The target is a change in volume per atom of 1.19 %, within 0.09 %. There are 14 gold-doped crystals to choose from. Candidates are calculated one by one, using PBE in the unnamed code. For each candidate, the distance to the site's neighbours has already been calculated. The values are collected below.

| candidate | crystal structure | defect | mean distance to neighbours (Å) |
|---|---|---|---|
| MgBe8CdCu2 | P-4m2 | Au-doped, cell of 48 atoms | 2.679 |
| LaCu2Ge2 | I4/mmm | Au-doped, cell of 25 atoms | 2.594 |
| Cs2YAgF6 | Fm-3m | Au-doped, cell of 40 atoms | 2.529 |
| CoNiPt2Si4 | Pm | Au-doped, cell of 32 atoms | 2.662 |
| Ga5In3Sb8 | Pm | Au-doped, cell of 32 atoms | 2.722 |
| Ru | fcc | Au-doped, cell of 27 atoms | 2.762 |
| Mg2AgPd | Cmmm | Au-doped, +1.2% biaxial strain in the (110) plane, cell of 32 atoms | 3.065 |
| Co4NiSi10 | C2/m | Au-doped, cell of 30 atoms | 2.530 |
| Zn2In2CdO6 | R3m | Au-doped, cell of 44 atoms | 2.230 |
| SrAl2GaSi | P-3m1 | Au-doped, cell of 40 atoms | 2.596 |
| Mg6InAg | P4/mmm | Au-doped, cell of 32 atoms | 3.099 |
| FePt3 | P4/mmm | Au-doped, cell of 32 atoms | 2.792 |
| CaMgHf2P4 | P4/mmm | Au-doped, cell of 64 atoms | 2.557 |
| MgRh2O4 | spinel | Au-doped, cell of 56 atoms | 2.225 |

Among gold-doped crystals, a larger distance to the site's neighbours mostly goes with a smaller change in volume per atom. Earlier results show this. We use it to pick the next candidate.

First comes Au-doped FePt3. Its result is 0.51 %. That is too low. So the next crystal should have a smaller distance to the site's neighbours. The choice is Au-doped MgBe8CdCu2, with a distance to the site's neighbours of 2.679 Å. It gives 1.16 %. This crystal meets the target of 1.19 %. The search is complete.